Which strain along [100] under uniaxial stress gives Al2SbAs (C222) the minimum direct gap we want

So for Al2SbAs (C222), we're looking for the strain along [100] under uniaxial stress where the minimum direct gap comes out at 1.116 eV, within 0.004 eV. The runs are PBE, done in CP2K 2026.2. We can't pick any setting we like. We can run at -4.5, -3, -1.5 and 0 %, and only there.

At 0 %, the result is 1.197 eV. That's our starting point. Too high at the extreme setting. So we can drop that end and look only the other way. -1.5 % is next. The result is 1.196 eV.

That step went the right way, but not far enough. So we go further, to -3 %. We get 1.157 eV. Put a straight line through those two points. The target sits at roughly -4.6 %. We run -4.5 %, the nearest setting, and get 1.116 eV. That is within the tolerance. We stop here.